The question was which of 12 crystals that contain carbon has a mean nearest-neighbour distance of 2.27 Å, within 0.01 Å. I calculated the mean nearest-neighbour distance one candidate at a time with optB88-vdW in CP2K.

The mean atomic mass was already known for every candidate, as listed below.

| candidate | structure | mean atomic mass (u) |
|---|---|---|
| La2CF | R-3m | 77.21 |
| Si6GeC | Pm | 31.64 |
| WMoC2 | R-3m | 75.95 |
| Ti2NbCN2 | Imm2 | 38.11 |
| WSiC2 | R3m | 58.99 |
| NbGeSnC | Pmm2 | 74.06 |
| Ti2C | CdI2 type | 35.91 |
| Si6GeSnC6 | R3m | 30.85 |
| TaMoC2 | P4/mmm | 75.23 |
| TaNb2C3 | Amm2 | 67.13 |
| TaSi5Ge4C2 | Pm | 52.99 |
| Cs2PtC2 | P-3m1 | 96.98 |

To choose, I relied on what earlier results show for crystals that contain carbon: where the mean atomic mass is higher, the mean nearest-neighbour distance is mostly larger too.

I started with TaSi5Ge4C2, which gave 2.15 Å. To bring the value up, I chose TaNb2C3, with a higher mean atomic mass of 67.13 u, and it gave 2.27 Å. That puts it within the tolerance, so I stopped the search with this crystal.